Which biaxial strain in the (110) plane brings the minimum direct gap of Rb2Se (antifluorite) to 3.44 eV within 0.01 eV? G0W0@PBE runs in VASP 6.6.1 decide it. Structures were relaxed beforehand with PBE. Only 0, +0.8, +1.6 and +2.4 % are available as settings.

Run 1, at 0 %, gives 3.53 eV. Since the first run already sat at an end of the range and came out too high, the search can only move the other way. +1.6 % gives 3.44 eV. That meets the target of 3.44 eV within tolerance after two runs. Search complete.